# Target elastic constant C33 in crystals that contain magnesium

Task: find which of 10 crystals that contain magnesium has an elastic constant C33 of 127.45 GPa, within 7.00 GPa. Elastic constant C33 calculated one candidate at a time with SevenNet-0 in SevenNet. Known values of formation energy from previous calculations, per candidate:

| candidate | formation energy (eV/atom) |
|---|---|
| MgTiO3 (R32) | -2.9551 |
| Mg2Cu3O5 (R3m) | -1.3209 |
| Mg2ZnCdO4 (R-3m) | -1.9282 |
| MgZn2CdO4 (P-42m) | -1.6323 |
| MgTiO3 (R3c) | -2.9747 |
| Li2MgPbP2O8 (P-3) | -2.3458 |
| Mg6TeSeS4 (P3m1) | -1.2733 |
| Mg8As4Br3Cl (R-3m) | -0.9476 |
| Mg6Cd2CN (P4/mmm) | -0.1032 |
| MgZn2GeO4 (P-42m) | -1.5253 |

For crystals that contain magnesium, earlier results give a trend: where the formation energy is higher, the elastic constant C33 is mostly lower. The choice of candidates follows this.

Run 1, MgTiO3 (R32): elastic constant C33 273.42 GPa. Above target, so higher formation energy next: Mg6TeSeS4, formation energy -1.2733 eV/atom, gives 74.34 GPa. Linear estimate puts the formation energy at about -1.7220 eV/atom, so MgZn2CdO4 (-1.6323 eV/atom) is next. It gives 135.32 GPa. Linear estimate: formation energy about -1.5860 eV/atom. Closest remaining candidate MgZn2GeO4 (-1.5253 eV/atom): 128.42 GPa. That meets the target of 127.45 GPa, so this crystal is the one looked for. Stopped after four runs.